The aim was to identify, among 11 crystals of space group P4/mmm, a crystal whose transverse speed of sound equals 3.209 km/s to within 0.060 km/s. Calculations at the PBEsol level were run with VASP for one candidate at a time.

The table below gives the volume per atom of each candidate, as obtained in earlier calculations.

| candidate | volume per atom (Å³) |
|---|---|
| ZrZn2Ga | 16.1 |
| BaTaNO2 | 13.7 |
| KLaSn2O6 | 13.4 |
| HfWC2 | 11.1 |
| SrMgO2 | 13.9 |
| HfTiCO | 10.7 |
| TaRh | 15.4 |
| SrPbS2 | 26.2 |
| NiMo | 12.7 |
| HfTiPb2O6 | 13.0 |
| Sc2AgRh | 17.7 |

Earlier results for crystals of space group P4/mmm show that those with a larger volume per atom mostly have a lower transverse speed of sound. This is used to guide the choice of candidates.

The first candidate was TaRh, for which a transverse speed of sound of 2.494 km/s was obtained.

A result below the target was obtained, so HfWC2 was selected, having a smaller volume per atom of 11.1 Å³. The calculation gave 3.831 km/s.

Drawing a straight line through the previous two results pointed to a volume per atom of about 13.1 Å³. Among those left, HfTiPb2O6 (13.0 Å³) was closest. Its result was 3.175 km/s.

This crystal is therefore the one that was sought, and the search is ended.